Which strain along [1-100] under uniaxial stress brings the transverse strain of In2Ni3Se2 (R-3m) to 0.15 %, give or take 0.03 %? The calculations below, done with PBEsol in VASP 6.6.1, settle it. The available runs are at -1, -0.5, +0.5 and +1 %, and computing at any other setting was not possible.

At -1 %, the first calculation comes out at 0.34 %. Given that a crystal that is stretched in one direction usually shrinks across it and that the result is too high, +0.5 % is next. That run returned -0.16 %.

The last two results, joined by a straight line, hit the target at roughly -0.43 %. So next is -0.5 %, giving 0.17 %. Close enough: the result is within tolerance, and three runs were needed in total.